Which of 11 films with (010) faces has an ionisation energy of 5.05 eV, to within 0.08 eV? The ionisation energy is obtained candidate by candidate from r2SCAN calculations in VASP 6.6.1.

Each candidate's band gap has been determined in earlier calculations. The values are as follows.

```
candidate        crystal structure    film  band gap (eV)
Pb4Te2SeS(010)                C2/m  11.0 Å            0.5
GaInTeS2(010)                 Imm2   7.5 Å            2.3
In3SbP2(010)                  Imm2  12.9 Å            0.8
Ga3In2As5(010)                  Cm   6.2 Å            0.6
Al3Sb2As(010)                 Imm2   6.4 Å            0.4
Cu2SnS3(010)                    Cc   5.8 Å            0.2
AgSbSe(010)                   Pnma   6.4 Å            1.0
MgSc2GeO6(010)              P2_1/c   5.3 Å            3.9
Li3Al2GaO6(010)               C2/m   8.5 Å            4.1
NbAlO4(010)               P2_12_12   9.9 Å            2.8
CaLiN(010)                    Pnma   5.4 Å            0.9
```

In earlier work on films with (010) faces, crystals with a larger band gap were mostly found to have a higher ionisation energy. The search uses this tendency to select candidates.

The search begins with NbAlO4(010), whose ionisation energy comes out as 6.82 eV. As the result exceeds the target, the next candidate has a smaller band gap. This is Cu2SnS3(010), at 0.2 eV, which gives 5.05 eV. The result matches the target of 5.05 eV within the tolerance, so this is the crystal that was looked for.